**Locating a wanted elastic constant C13 among crystals of space group I-42d**

This entry identifies which of 12 crystals of space group I-42d has an elastic constant C13 of 122.87 GPa, within 4.00 GPa. It calculates the elastic constant C13 for one candidate at a time with PET-OMat-S in UPET.

Earlier calculations provide the mean nearest-neighbour distance of every candidate. The table shows these values.

\begin{tabular}{lr}
\hline
candidate & mean nearest-neighbour distance (Å) \\
\hline
AgGaS2 & 2.38 \\
Tl2GeTe & 2.81 \\
AlCuTe2 & 2.61 \\
MgHgTe2 & 2.84 \\
MgGeN2 & 1.94 \\
Si2PbN4 & 1.81 \\
CuGeP2 & 2.29 \\
MgZnO2 & 1.99 \\
CuSiP2 & 2.27 \\
ZnGeSb2 & 2.67 \\
GaCuS2 & 2.31 \\
HfSe2 & 2.53 \\
\hline
\end{tabular}

For crystals of space group I-42d, earlier results link a larger mean nearest-neighbour distance to a lower elastic constant C13 in most cases. The choice of the next candidate follows this trend.

A calculation for CuSiP2, the first candidate, gives an elastic constant C13 of 75.68 GPa.

Since the value lies below the target, the search picks MgGeN2, whose mean nearest-neighbour distance of 1.94 Å is smaller. It gives 121.82 GPa.

The search ends here, after two runs, with this crystal as the answer.